## Search over biaxial strain in the (010) plane for a target density in SiGeP2 (Cm)

Goal: find the biaxial strain in the (010) plane at which the density of SiGeP2 (Cm) reaches 3.769 g/cm³, within 0.010 g/cm³. Calculations with PET-OMat-S in UPET are used to answer this. Runs can be done at 0, +1.5, +3 and +4.5 % only.

Starting point 0 % yields 3.956 g/cm³. Result too high at this point. It is known that stretching a crystal usually lowers its density. Following that, +3 % was tried and gave 3.767 g/cm³. That is within tolerance, so the search stops here. Exactly 3.769 g/cm³ would correspond to about +2.97 %, interpolated between runs.